This section describes how I searched for the biaxial strain in the (001) plane at which the minimum direct gap of SrTi2PbO6 (P4/mmm) equals 1.96 eV within 0.01 eV, with calculations at the PBE level in VASP. Only 0, +0.75, +1.5 and +2.25 % can be used as settings.

I started at +2.25 %, which gives 1.90 eV.

The value from the first run, taken at an end of the range, was too low. The settings left to try all lie on the same side of it. Of these, +0.75 % is next, with a result of 1.96 eV. This is within the tolerance of the target, so I stopped the search here.